Calculations with PBEsol in VASP were used to determine the biaxial strain in the (110) plane for which HfSi2SnO8 (I-4m2) reaches a volume per atom of 10.713 Å³, within 0.020 Å³. Calculations are available only at -2, -1, 0, +1 and +2 %, so the answer is limited to these settings.

The first run, at +1 %, gives 10.807 Å³.

So far the result is too high. Because stretching a crystal usually gives it more volume, the search continued with -1 % and obtained 10.635 Å³.

By a linear estimate from the last two results the target lies near -0.1 %, so the next run was at 0 %, the closest available, giving 10.721 Å³.

This is within the tolerance, which ends the search after three runs.